The question here is what biaxial strain in the (100) plane brings the band gap of BeO (P4_2/mnm) to 8.15 eV, to within 0.02 eV. Calculations with mBEEF in VASP 6.6.1 answer it. Calculations were possible at 0, +1, +2 and +3 %, and at no other settings.

Run 1 at 0 % comes out at 8.43 eV.

The value from the first run is too high, and that run used the end setting of the range. So the only settings worth trying are on the opposite side. With +1 % the result is 8.30 eV.

A straight line through the last two runs reaches the target at about +2.2 %. The nearest available setting is +2 %, which gives 8.15 eV.

Close enough to the target of 8.15 eV. Done after three runs.